## Finding the share of Sn replaced by Si at which Sn (diamond) reaches a chosen lattice parameter a

The aim here is to find the share of Sn replaced by Si at which the lattice parameter a of Sn (diamond) reaches 5.467 Å, within 0.060 Å. This is done with calculations using PBEsol in VASP. It should be kept in mind that runs are possible only at 0, 12.5, 62.5, 75 and 100 %.

Starting at 75 %, the calculated value is 5.707 Å. The result lies above the target, but with only one run it is not clear which way to move. A second run at 62.5 % gives 5.850 Å.

The last two results suggest, using a straight line, that the target lies at about 96 %. The run at 100 %, the nearest available setting, gives 5.436 Å. This meets the target of 5.467 Å within the tolerance, and the search ends.